GaIn6SbAs6 (R3m): matching a target lattice parameter a through the pressure

The task was to find the pressure that brought the lattice parameter a of GaIn6SbAs6 (R3m) to 4.301 Å, within 0.002 Å. Each run was an r2SCAN calculation done in VASP. We could only run calculations at 0, 0.5, 1 and 1.5 GPa, so we limited the search to these settings.

As a starting point we chose 0 GPa. The result was 4.324 Å. We were too high at this stage. Since pressure usually shortens the lattice parameters, we moved to 0.5 GPa, on the side that should correct this. That run gave 4.312 Å. A linear estimate from the last two runs put the target near 0.96 GPa. We used 1 GPa, the closest setting we could take, and obtained 4.300 Å. That was close enough, and the search ended here.